We search among 13 crystals of space group I4/mcm for a crystal with a formation energy of -3.144 eV/atom, within 0.100 eV/atom. We calculate the formation energy for one candidate at a time with PBE in the unnamed code.

The table below gives the mean nearest-neighbour distance of every candidate from earlier calculations.

| candidate | mean nearest-neighbour distance (Å) |
|---|---|
| GaPt3 | 2.6294 |
| KBa4P3O | 2.6767 |
| ZnPbTe2 | 2.9033 |
| SrTiO3 | 2.1107 |
| SrMnF4 | 2.1388 |
| MgRuSn4 | 2.8663 |
| Al2Cu | 2.5337 |
| TiV4Si3 | 2.4670 |
| Na2Ga | 3.0534 |
| ZnPbSe2 | 2.7115 |
| In2Pt | 2.8574 |
| CdPbS2 | 2.7462 |
| Zr2Al | 2.8498 |

We select candidates using earlier results for crystals of space group I4/mcm, in which a larger mean nearest-neighbour distance mostly accompanies a higher formation energy. The first candidate is Zr2Al, whose formation energy comes out at -0.324 eV/atom. The result lies above the target, which points to SrTiO3 with its smaller mean nearest-neighbour distance of 2.1107 Å. It yields -3.141 eV/atom. This crystal fulfils the criterion, which concludes the search.